The task is to find, among 12 crystals of three elements, a crystal whose minimum direct gap is 2.96 eV within 0.10 eV. Each candidate is computed in turn with MS2 in GPAW. Before these calculations, all structures were relaxed with a different method, HSE06.

The mean atomic mass of each candidate is already known and listed below.

| candidate | structure | mean atomic mass (u) |
|---|---|---|
| AlAgSe2 | I-42d | 73 |
| TiGeO4 | I-4m2 | 31 |
| NaAlTe2 | I-42d | 76 |
| LuYN2 | P-3m1 | 73 |
| KTaO3 | cubic perovskite | 54 |
| KGaO2 | R-3m | 35 |
| TiSnO4 | I-4m2 | 38 |
| AlAuTe2 | I-42d | 120 |
| NaGaO2 | R-3m | 31 |
| KTaO3 | Cmmm | 54 |
| KTaO3 | R-3 | 54 |
| CdGeP2 | I-42d | 62 |

For crystals of three elements, a higher mean atomic mass mostly goes with a smaller minimum direct gap, as earlier results show. We use this to choose. We begin with KGaO2 and obtain 3.72 eV. To bring the result down, the search picks a crystal with a higher mean atomic mass: KTaO3 (cubic perovskite) (54 u). It gives 3.01 eV. This is the crystal we were looking for, so the search ends.